The strain along [0001] under uniaxial stress at which the volume per atom of Lu2O3 (P-3m1) reaches 12.76 Å³, within 0.01 Å³, is sought by calculations with PET-MAD-S 1.6 in UPET. Calculations can be carried out at -0.8, 0, +0.8 and +1.6 % and at no other settings.

At 0 %, a value of 12.64 Å³ is obtained in the first run.

The value obtained so far is too low. Since stretching a crystal usually gives it more volume, +1.6 % was run next, and 12.76 Å³ was obtained. The result is close enough to 12.76 Å³, so the search is ended. In total, two runs were made.